The task is to find the pressure at which ScTaO4 (Pc) has a density of 8.0 g/cm³, to within 0.1 g/cm³. The density is calculated with vdW-DF-C09 in SIESTA. Only the settings 0, 3, 6 and 12 GPa are available for the runs, so the answer has to be one of these.

The first run, at 3 GPa, gives 7.7 g/cm³. It is known that pressure raises the density. Since the value so far is too low, this points the search toward 6 GPa, and that setting gives 7.8 g/cm³. A straight line through the last two runs reaches the target at about 12.0 GPa. The nearest available setting is 12 GPa, which gives 8.0 g/cm³. That result is close enough to 8.0 g/cm³, and the search stops after three runs.